**Tuning the volume per atom of MnFeCo9Pt (P3m1) by biaxial strain in the (0001) plane**

At what biaxial strain in the (0001) plane is the volume per atom of MnFeCo9Pt (P3m1) equal to 11.50 Å³, within 0.03 Å³? We answer with SevenNet-0 runs in SevenNet. The available settings are limited to -2, -1, 0, +1 and +2 %.

At 0 %, the first run gives 11.35 Å³. The value is too low. We know that stretching a crystal usually gives it more volume, so +1 % is the setting to try, and it yields 11.49 Å³. This matches 11.50 Å³ within the tolerance, which ends the search.